This problem asks for the share of Ge replaced by Sn that brings the ionisation energy of GeC (single layer) to 4.58 eV, within 0.01 eV. Each run is a PBE calculation in CP2K. Calculations can be carried out only at the following settings: 0, 25, 50, 75 and 100 %.

The initial calculation at 75 % yields 4.64 eV. The value is too high, and with only one run the direction is undetermined. The second run, at 25 %, gives 4.78 eV. The straight line through the two most recent results meets the target at roughly 96 %. At 100 %, the nearest setting available, the result is 4.58 eV. This is within the tolerance, and the search ends here.